For InBAsP (R3m), which pressure gives a volume per atom of 17.101 Å³? Within 0.100 Å³ is close enough. Calculations with PBE in VASP will tell. Runs are only possible at 0, 2.5, 5 and 7.5 GPa.

The first run is at 0 GPa. It gives 19.563 Å³.

The result so far is too high. Physics gives a guide here: pressure lowers the volume per atom. Following it, we choose 5 GPa and obtain 17.118 Å³. The result falls within the tolerance. No further runs are needed.